### Pressure required for a target lattice parameter c in Sr3ZrTi2O9 (P4/mmm)

Calculations with PET-MAD-S 1.6, carried out in UPET, were used to determine the pressure at which the lattice parameter c of Sr3ZrTi2O9 (P4/mmm) equals 11.7935 Å within 0.0200 Å. Calculations are available only at the following settings: 0, 2, 4 and 8 GPa.

Starting at 8 GPa, the value obtained is 11.7467 Å. As pressure usually shortens the lattice parameters, and the value obtained so far was too low, the search continued with 4 GPa. The result was 11.8271 Å. No setting meets the tolerance. The target of 11.7935 Å lies between the results for the neighbouring settings 4 GPa and 8 GPa, but neither is close enough. The closer of the two is 4 GPa, with 11.8271 Å. A straight line between the two results reaches the target at about 5.7 GPa.